This search looks for the biaxial strain in the (001) plane that brings the minimum direct gap of GaAlSb2 (P-4m2) to 0.713 eV. A deviation of up to 0.020 eV is accepted. All runs use r2SCAN in GPAW. The atomic positions and cell shapes were taken from a prior PBEsol relaxation. Calculations could be carried out at 0, +0.75, +1.5 and +2.25 % and at no other settings.

Run one is at +2.25 %, with a result of 0.598 eV.

Since the first setting lies at one end of the range, a result that is too low leaves only one side open. The search moves to +1.5 %. This run gives 0.708 eV. The result is within the tolerance. No further runs are needed.